My target is a volume per atom of 14.23 Å³ for TiAlIrRu (P4mm), with a tolerance of 0.01 Å³. I vary the strain along [110] under uniaxial stress and calculate each setting with PBE in SIESTA 5.4.2. Runs are possible only at -1, 0, +1 and +2 %, so the answer has to come from these settings.

At 0 % I get 14.31 Å³.

The value so far was too high. Since stretching a crystal usually gives it more volume, I moved to -1 %, on the side this points to, and obtained 14.24 Å³.

With that, the target of 14.23 Å³ is met within the tolerance, after two runs in total.